## Searching crystals that contain silicon for a chosen mean nearest-neighbour distance

The question is which of 10 crystals that contain silicon has a mean nearest-neighbour distance of 2.3679 Å, within 0.0400 Å. The mean nearest-neighbour distance is calculated for one candidate at a time with revPBE in ABINIT.

The mean atomic mass of each candidate is already known. The table lists it.

```
candidate    structure  mean atomic mass (u)
ZrCo2Si6         P-3m1                  42.0
SiGe5N8          F-43m                  35.9
SiC3             P-4m2                  16.0
SiSn       zinc blende                  73.4
SiO2             Fd-3m                  20.0
Hf5SiN8          F-43m                  73.8
MoSi2           P6_222                  50.7
MoSi2           I4/mmm                  50.7
SiO2          I4_1/amd                  20.0
SiC        zinc blende                  20.0
```

Earlier results for crystals that contain silicon show a trend. Those with a higher mean atomic mass mostly have a larger mean nearest-neighbour distance. This guides the choice of candidate.

The search starts with SiGe5N8. The result is 1.9051 Å. This is below the target. The next candidate should have a higher mean atomic mass. The choice is MoSi2 (P6_222) (50.7 u), which gives 2.5727 Å. The linear estimate from the last two results is a mean atomic mass of roughly 46.2 u. ZrCo2Si6, with 42.0 u, is the closest of those left, and its result is 2.3522 Å. This crystal is the one that was looked for.